The aim here is to find the share of O replaced by Se at which the mean nearest-neighbour distance of GeO2 (P3_121) reaches 2.379 Å, within 0.030 Å. The calculations use PBEsol in the unnamed code. Calculations were possible only at 0, 66.7, 83.3 and 100 %.

Our first run is at 0 %, and it comes out at 1.754 Å. Our first run used the outermost setting there is, and the value it gave is too low. That leaves just one side to explore, so we move on to 83.3 %, which yields 2.191 Å. Still short of the target after a step in the right direction, we move on to 100 % and get 2.389 Å. The result is within the tolerance, so the search is complete after three runs in total.

For reference, every run from this section is collected in the following table, in the order it was carried out.

| share replaced (%) | mean nearest-neighbour distance (Å) |
|---|---|
| 0 | 1.754 |
| 83.3 | 2.191 |
| 100 | 2.389 |